Which of 12 crystals that contain nickel has a mean nearest-neighbour distance of 2.2106 Å, within 0.0200 Å? We calculate the mean nearest-neighbour distance with PBE in Quantum ESPRESSO 7.5, one candidate at a time.

For every candidate, the mean atomic mass is already known. The table lists it.

```
candidate,mean atomic mass (u)
Ni4SiGe3 (Pm),60.09
Fe2Ni3 (I4/mmm),57.55
Sr2Cd5Ni5 (P-6m2),85.90
Ni2CuRu (P-6m2),70.50
ZnFeNiAg (Pmm2),71.95
NiPdGe2 (P2_1/c),77.59
Mn2Ni3Pd3 (P-4m2),75.65
FeNiO2 (P4/mmm),36.63
FeNi2SbO6 (R3),39.10
K2NiF4 (I4/mmm),30.41
ZrInNiAu (P4mm),115.43
FeNi2Pt (P-6m2),92.08
```

When we look at earlier results for crystals that contain nickel, a higher mean atomic mass tends to go with a larger mean nearest-neighbour distance. That gives us a sensible way to choose.

1. Our first calculation is for Fe2Ni3, with a result of 2.5095 Å.
2. Too high. The next candidate should have a lower mean atomic mass, so we take K2NiF4, at 30.41 u, and get 2.2082 Å.

This lies within the tolerance, so the search ends with this crystal.